In search of the right biaxial strain in the (001) plane: the median optical transition energy of MgSe (zinc blende)

Calculations with r2SCAN, performed in VASP 6.6.1, are used to locate the biaxial strain in the (001) plane at which MgSe (zinc blende) has a median optical transition energy of 6.917 eV, within 0.009 eV. Within this study, a crystal can be computed at -3, -1.5, 0, +1.5 and +3 % only.

A first calculation at -3 % yields 6.936 eV. With the extreme setting of the first run giving too high a result, every remaining candidate lay on a single side of it. Of these, 0 % was tried next, and the calculation returned 6.854 eV. As the target lies between the outcomes at -3 % and 0 %, the following calculation is placed at -1.5 %, and it returns 6.893 eV. The search ended without a match. The target of 6.917 eV falls between the results for the adjacent settings -3 % and -1.5 %, but both miss it by more than the tolerance allows. The nearest result came from -3 %, with 6.936 eV. Interpolating linearly between the two suggests the target would be reached at about -2.3 %.